Sought: a crystal among 15 crystals of space group Pm-3n whose density is 4.36 g/cm³, within 0.70 g/cm³. The density is obtained with PBEsol in VASP, for one candidate at a time.

The mean atomic mass of each candidate is already known and is listed below.

\begin{tabular}{lr}
\hline
candidate & mean atomic mass (u) \\
\hline
Mn & 55 \\
Cd & 112 \\
Cu & 64 \\
Sc & 45 \\
Pt & 195 \\
Si & 28 \\
In & 115 \\
W & 184 \\
Y & 89 \\
Al & 27 \\
Mo3Si & 79 \\
Ta & 181 \\
Fe & 56 \\
Sr & 88 \\
Au & 197 \\
\hline
\end{tabular}

Among crystals of space group Pm-3n, a higher mean atomic mass has mostly been found together with a higher density in earlier results, and the selection was guided accordingly.

The first candidate is In, and its density comes out as 7.27 g/cm³. A crystal with a lower mean atomic mass is required, as the last value is too high. Sr, whose mean atomic mass is 88 u, yields 2.77 g/cm³. A straight line through the last two results puts the target at a mean atomic mass of about 98 u. Of the remaining candidates, Y comes closest with 89 u, and it gives 4.64 g/cm³. The target 4.36 g/cm³ is thereby met, so this crystal was taken as the one looked for.